The aim here is a minimum direct gap of 1.576 eV for TaVO5 (P2_1/m), accurate to 0.006 eV, and the setting to vary is the shear strain between [100] and [010]. All runs use AM05 in SIESTA. The geometry of each crystal comes from an earlier relaxation with PBEsol. We should keep in mind that runs can only be made at the following settings: 0, +2.25, +4.5 and +6.75 %.

Starting at 0 %, we find 1.686 eV. With the first run at one end of the range and its value too high, there is only one direction left to search. +4.5 % comes next and yields 1.598 eV. We are closer, though not yet there. Continuing to +6.75 %, we find 1.575 eV. That lies within the tolerance of the target, so the search ends here.